### Picking one of the crystals that contain sulfur by its band gap

Among 12 crystals that contain sulfur, which one has a band gap close to 1.46 eV? We accept anything within 0.08 eV. Each run is a revPBE calculation in Quantum ESPRESSO. One point on the geometry. The structures come from an earlier relaxation with r2SCAN.

For each candidate, the mean atomic mass is already known. Here it is:

| candidate | structure | mean atomic mass (u) |
|---|---|---|
| InS | I4/mcm | 73 |
| TiP2S6 | Fdd2 | 34 |
| HfP2S6 | Fdd2 | 48 |
| InS | CsCl type | 73 |
| Ge2TeS | P4/mmm | 76 |
| Sn2TeS | P4/mmm | 99 |
| Pb6SeS5 | C2/m | 124 |
| WMoS2O2 | Cmmm | 63 |
| MgCd2HgS4 | P3m1 | 72 |
| WMoS4 | Cmmm | 68 |
| Zn3Cd3TeS5 | P3m1 | 68 |
| Na3SbS4 | I-43m | 40 |

For crystals that contain sulfur, a higher mean atomic mass mostly goes with a smaller band gap. That is what earlier results show. So it guides which candidate we pick. The first candidate is Ge2TeS. Its band gap comes out at 0.00 eV. Too low. We move to TiP2S6, whose mean atomic mass is lower at 34 u. That gives 1.43 eV. This is close enough to 1.46 eV. So this crystal is the one we wanted.